# Finding the volume per atom that gives Zn (Pm-3m) a target pressure

Goal of this workflow: a pressure of 4.9 GPa (within 0.6 GPa) for Zn (Pm-3m), reached by adjusting the volume per atom. Each run is a PBEsol calculation in the unnamed code. Only the following settings are available for runs: 14.825, 15.451, 15.5, 15.883, 16.173, 16.848, 17.521 and 17.877 Å³.

To begin, we calculate at 16.173 Å³. The result is 3.0 GPa. We know that a smaller volume means a higher pressure. With the current value too low, the workflow steps to 15.883 Å³ and obtains 5.1 GPa. The result falls within the tolerance, which completes the search. For exactly 4.9 GPa, interpolation between the runs gives a setting of roughly 15.9106 Å³.